## Dependence of the density of In2Te (CdI2 type) on share of In replaced by Tl

Calculations with r2SCAN in VASP 6.6.1 are used to find the share of In replaced by Tl that gives In2Te (CdI2 type) a density of 8.01 g/cm³, with a tolerance of 0.08 g/cm³. Runs are available at 0, 37.5, 62.5, 87.5 and 100 % and at no intermediate or further settings.

Starting at 0 %, the calculated value is 6.33 g/cm³. The first run used a setting at one end of the available range, and the result was too low. Only settings on one side are therefore left, and 37.5 % was run next. It gave 7.01 g/cm³. Drawing a straight line through the last two points puts the target near 93 %. The run at 87.5 %, the nearest available setting, gives 7.97 g/cm³. This meets the target within the tolerance. The search stops here, with three runs made in total.

All runs described above are summarised in the following table in chronological order.

| share replaced (%) | density (g/cm³) |
|---|---|
| 0 | 6.33 |
| 37.5 | 7.01 |
| 87.5 | 7.97 |